I want to find, among 14 crystals that contain phosphorus, one with a density of 5.65 g/cm³, within 0.20 g/cm³. I compute the candidates one after another with SevenNet-0 in SevenNet. Known beforehand is the mean atomic mass of each candidate, as listed here:

```
candidate      structure  mean atomic mass (u)
Al6AsP5               R3                  32.6
Al4SbAsP2           Pmm2                  45.8
Al2In2AsP3           R3m                  56.4
Al4As3P            Pm-3m                  45.5
In4PN3              Pmm2                  66.5
CuPF4               R-3m                  28.4
BaMnSbP           I4/mmm                  86.3
AlIn4SbP4             Cm                  73.2
Rh2P        antifluorite                  78.9
YPt2SnP           P4/nmm                 125.8
Al4Ga4P7N             Cm                  38.6
ScPO4           I4_1/amd                  23.3
LaCrPO            P4/nmm                  59.5
AlP            rock salt                  29.0
```

I guide the choice by a trend seen in earlier results for crystals that contain phosphorus: those with a higher mean atomic mass mostly have a higher density. Run 1: Al2In2AsP3, with a density of 3.87 g/cm³. The value is below the target. I move to Rh2P, whose mean atomic mass is higher (78.9 u), and obtain 9.10 g/cm³. Linear estimate from the last two results: the target at a mean atomic mass near 64.1 u. The closest remaining candidate is In4PN3, with 66.5 u, and it yields 6.02 g/cm³. A straight line through the last two results puts the target at a mean atomic mass of about 65.0 u. Among the remaining candidates, LaCrPO comes nearest (59.5 u). It gives 5.75 g/cm³. That matches the target of 5.65 g/cm³ within the tolerance, and I stop after four runs.